## Target lattice parameter a for CdS (zinc blende) through adjustment of the share of S replaced by Se

This section describes a search: at which share of S replaced by Se does the lattice parameter a of CdS (zinc blende) come to 6.09 Å, within 0.01 Å? The calculations were done with PBEsol, using Quantum ESPRESSO. Keep in mind that calculations can be run only at 0, 25, 50, 75 and 100 %, so the answer has to be one of these settings.

At 75 %, the first calculation gives 6.03 Å. The result lies below the target, but a single run says nothing about the direction. A second run at 50 % gives 5.96 Å. The last two points, joined by a straight line, suggest about 96 %. We take the nearest available setting, 100 %, which gives 6.09 Å. This is within the tolerance, so the search ends here.